Which of 15 crystals of three elements reaches an elastic constant C33 of 351.86 GPa, within 10.00 GPa? To answer this, the elastic constant C33 is calculated with PET-OMAD-S in UPET 0.3.1, one candidate after another.

As a starting point, the table below collects the mean nearest-neighbour distance of each candidate, as obtained in earlier calculations.

```
candidate  structure  mean nearest-neighbour distance (Å)
Zr2TiC3       I4/mmm                                 2.21
CuAgRu          I4mm                                 2.61
ZrSi5C6           R3                                 1.90
Sc5AlN6         P31m                                 2.05
YAl4N5          I4/m                                 1.98
GaInN2          P3m1                                 2.00
LuPd2Si2      I4/mmm                                 2.50
Sc2CS           P3m1                                 2.20
GaInS2        P4/mmm                                 2.71
InCuAu2        P-6m2                                 2.73
HfMoC            R3m                                 2.15
LaRu3B2       P6/mmm                                 2.32
GaInN2        P4/nmm                                 2.10
LaAgSb2       P4/nmm                                 3.02
AlGa2P3        I-4m2                                 2.36
```

Earlier results for crystals of three elements show that those with a larger mean nearest-neighbour distance mostly have a lower elastic constant C33, and this trend guides the choice of candidates.

The search begins with GaInS2, whose elastic constant C33 comes out as 102.09 GPa.

Because the value is below the target, GaInN2 (P3m1) is tried next, since its mean nearest-neighbour distance of 2.00 Å is smaller. It returns 300.06 GPa.

The result is too low, so a candidate with a smaller mean nearest-neighbour distance is needed, and ZrSi5C6, at 1.90 Å, gives 348.01 GPa.

It follows that this is the crystal being looked for, found after three runs.